The aim was to find the strain along [0001] under uniaxial stress at which the uniaxial stress of ZrHfNi2Sn2 (R3m) reached 3.7 GPa, within 0.4 GPa. This was done with LDA calculations in VASP. Runs could be performed only at -2, -1, +1 and +2 %.

The search began at -1 %, which gave -2.0 GPa. The result up to this point had been too low. As more stretching needs more tensile stress, +1 % lay on the side that should correct this, and it gave 2.0 GPa. Drawing a straight line through the last two results placed the target near +1.9 %. The closest setting available was +2 %, and it gave 3.8 GPa. That value was close enough to 3.7 GPa, and no further runs were made. In total the search took three runs.